# Tuning the maximum zone-centre phonon frequency without LO shift of LaAl2Ge2 (P-3m1) by biaxial strain in the (0001) plane

Target: a maximum zone-centre phonon frequency without LO shift of 279.4 cm⁻¹ for LaAl2Ge2 (P-3m1), within 1.0 cm⁻¹. Calculations with PBEsol in the unnamed plane-wave code search over biaxial strain in the (0001) plane. Runs can be made at -1.5, -0.75, 0, +0.75 and +1.5 % and at no other settings.

Starting at 0 % gives 294.5 cm⁻¹. That is too high, and one run does not show which way to go. A second run at −1.5 % gives 308.2 cm⁻¹.

The last two runs, joined by a straight line, point to about +1.65 %. +1.5 % is the closest available and gives 279.1 cm⁻¹. That is close enough to 279.4 cm⁻¹, within tolerance, so no further run is made.